Which of 16 crystals that contain tin has a density of 8.5 g/cm³, within 0.2 g/cm³? The candidates were calculated one at a time with CHGNet 0.3.0 in the chgnet package to answer this. Known values of the mean atomic mass for all candidates are collected in the following table.

```
candidate	mean atomic mass (u)
Ti2SnPbO6 (R32)	52
CuSnPF (P4/mmm)	58
Ni3Ag3Au2Sn4 (P2/m)	114
SnS (zinc blende)	75
Ti2SnC (P6_3/mmc)	57
Si3Sn (P2/m)	51
SnSiO4 (Cmmm)	35
Si3GeSnC3 (P3m1)	39
CuAg2Sn (Pmn2_1)	99
Fe2SiSn (P-6m2)	65
MgSn2O3 (P3m1)	52
NiSn (CsCl type)	89
Mn3Co3Sn2 (Amm2)	72
GeSnO4 (I4_1/a)	43
Sr2NbSnO6 (P4/mmm)	48
La2CrSnO6 (P4/mmm)	54
```

Earlier results for crystals that contain tin show that those with a higher mean atomic mass mostly have a higher density, and this guided the choice of candidates.

Ti2SnPbO6 is taken first, and its density comes to 7.0 g/cm³. Since the result lies below the target, the next candidate has a higher mean atomic mass. It is Mn3Co3Sn2, at 72 u, and it gives 8.6 g/cm³. After two runs, Mn3Co3Sn2 is found to meet the target of 8.5 g/cm³, with 8.6 g/cm³.